A crystal with a set mean nearest-neighbour distance among crystals of three elements

Target: a mean nearest-neighbour distance of 1.73 Å, within 0.04 Å. Candidates: 13 crystals of three elements. Method: rVV10 in Quantum ESPRESSO, one candidate per run.

For guidance, the mean atomic mass of each candidate is given here.

```
candidate  structure  mean atomic mass (u)
SrZn2N2        P-3m1                  49.3
BSbN2          P-6m2                  40.1
KMg2Ga         F-43m                  39.4
MgCdO2        P4/mmm                  42.2
SiGe2C         P-6m2                  46.3
PtMo3Te8        Pmm2                 125.3
IrOsSe4         P2/m                 116.4
Sc2GeSe4         R3m                  68.3
MoAsBr         P-6m2                  83.6
Pb2SeS        P4/nmm                 131.4
Ta2VN3           P-6                  75.8
Bi2TeSe2          Cm                 140.7
Al5BN6         P-62m                  19.1
```

Among crystals of three elements, earlier results link a higher mean atomic mass to a larger mean nearest-neighbour distance in most cases. The search uses this.

The first candidate is PtMo3Te8, with a mean nearest-neighbour distance of 2.78 Å.

This is too high, so the next candidate has a lower mean atomic mass: KMg2Ga, at 39.4 u. It gives 3.26 Å.

Contrary to the rule, the result for KMg2Ga is further from the target. Other factors besides the mean atomic mass play a part, and the search proceeds. Since the result lies above the target, Al5BN6 comes next, with a lower mean atomic mass of 19.1 u. Its value is 1.70 Å.

The search ends here. This crystal meets the target of 1.73 Å.